At which strain along [110] under uniaxial stress does the transverse strain of LaLuAl2O6 (I-42m) reach 0.365 %, to within 0.050 %? Calculations with PBE in the unnamed code can answer that. The search is confined to -2, -1, +1 and +2 %, as these are the only settings at which runs can be made.

The first run, at −2 %, gives 0.538 %.

The result so far is too high, and physics points the way: a crystal that is stretched in one direction usually shrinks across it. Moving accordingly to −1 % gives 0.265 %.

No available setting hits the target. Between the neighbouring settings −2 % and −1 %, the results bracket 0.365 % without either being close enough. Of the pair, −1 % comes nearest, at 0.265 %. Drawing a straight line between the two results suggests the target would be met at about −1.4 %.